The search looked for a band gap of 0.815 eV, within 0.080 eV, among 14 crystals of space group C2 that contain phosphorus. Each candidate was calculated in turn in VASP 6.6.1 at the PBEsol level. Values of mean nearest-neighbour distance from earlier calculations were available for all candidates and are given below.

```
candidate      mean nearest-neighbour distance (Å)
Zn3Si2GeP6                                   2.293
Cu3PSe2S2                                    2.206
AuBiP2O7                                     1.659
LuSbP                                        2.695
In5As2P3                                     2.564
Sc2In2P3F3                                   2.258
Tl2CuAgSn4P8                                 2.428
AlAgAs2P2                                    2.369
AuSbP2O7                                     1.666
AlIn3Sb2P2                                   2.560
Ga2In8As8PN                                  2.470
TaNb3P4                                      2.514
Zn2Sn2Sb3P                                   2.510
Al8Ga2Sb5AsP4                                2.478
```

Among crystals of space group C2 that contain phosphorus, a larger mean nearest-neighbour distance had mostly gone with a smaller band gap in earlier results. The choice was guided by this.

First, LuSbP was taken, giving a band gap of 0.000 eV. Since the value fell short of the target, the next candidate was Tl2CuAgSn4P8, with a smaller mean nearest-neighbour distance of 2.428 Å. Its result was 0.000 eV. To raise the value, Cu3PSe2S2 was calculated next, its mean nearest-neighbour distance being 2.206 Å and thus smaller. The result was 0.448 eV. A candidate with a smaller mean nearest-neighbour distance was needed because the result was too low. AuSbP2O7, with 1.666 Å, gave 1.882 eV. After four runs, the search ended without a match. The results so far and the rule that guided the search placed the mean nearest-neighbour distance of the wanted crystal between 1.666 Å and 2.206 Å, but none of the untried candidates fell in that range. The closest result was that of Cu3PSe2S2, at 0.448 eV.